## Progress on a search of crystals that contain oxygen by refractive index

Which of the 13 crystals that contain oxygen reaches a refractive index of 2.09, within 0.04? We answer this by calculating candidates one at a time with PBE in VASP 6.6.1.

We start from the band gap of each candidate, which earlier calculations provide:

```
candidate           band gap (eV)
Cs2SnH6O6 (R-3)             3.507
AgBiO2 (P6_3/mmc)           0.763
Hf2GeO6 (C222)              4.349
CaTi2SnO6 (Amm2)            1.792
SrHfAl2O6 (P4/mmm)          2.137
Li2MoSnO6 (R3)              2.125
CaO (rock salt)             3.641
TiGeO3 (Amm2)               2.064
Ba2ZrHfO6 (Fm-3m)           3.303
Ti2SiO6 (C2)                3.558
CsNa2BO3 (Pmmn)             3.256
CsAlO2 (Fd-3m)              4.275
HfGeO4 (Pc)                 3.397
```

Among crystals that contain oxygen, a larger band gap has mostly gone together with a lower refractive index in earlier results. That trend helps decide which candidate to try next.

Our first calculation was for CsNa2BO3. Its refractive index is 1.69. That is too low, so the next candidate should have a smaller band gap. We chose TiGeO3, whose band gap is 2.064 eV, and it gives 2.54. That is too high, so the next candidate should have a larger band gap. We chose SrHfAl2O6, whose band gap is 2.137 eV, and it gives 2.21. After three runs, we stop here without a suitable crystal. To meet the target of 2.09, the band gap should lie between 2.137 eV and 3.256 eV, as both our results and the search rule indicate. No remaining candidate has band gap in that interval. The closest we came was SrHfAl2O6, with 2.21.